### The density of BaAlGe (P-6m2) as a function of the biaxial strain in the (0001) plane

For BaAlGe (P-6m2), we look for the biaxial strain in the (0001) plane that brings the density to 4.76 g/cm³, allowing a tolerance of 0.01 g/cm³. Each run is a PET-OMAD-S calculation in UPET. For this question, results are available only for 0, +0.75, +1.5 and +2.25 %.

A first run at +1.5 % gives a value of 4.67 g/cm³. The result is too low. Physics helps with the next choice here: stretching a crystal usually lowers its density. Following this, we move to +0.75 %, which gives 4.71 g/cm³. Fitting a straight line to the last two points, we expect the target at roughly −0.19 %. The closest available choice, 0 %, yields 4.76 g/cm³. This is within the tolerance, so the search ends here.